At which biaxial strain in the (001) plane does the maximum zone-centre phonon frequency without LO shift of Si5Ge3 (Pmm2) come to 476 cm⁻¹, within 1 cm⁻¹? Calculations with PET-OMat-S in UPET answer this. Only the settings 0, +1, +2 and +3 % are available for this search.

The initial setting is +1 %, and the result is 472 cm⁻¹. This is below the target. One run does not show which way to move, so a second run follows at +3 %. It gives 458 cm⁻¹. The last two runs, joined by a straight line, point to about +0.4 %. The search takes 0 %, the nearest available, and obtains 479 cm⁻¹. Between the neighbouring settings 0 % and +1 % the result passes 476 cm⁻¹, yet neither setting reaches the tolerance. The search reports 0 % as the closest, with 479 cm⁻¹, and estimates from a straight line that the target lies at about +0.4 %.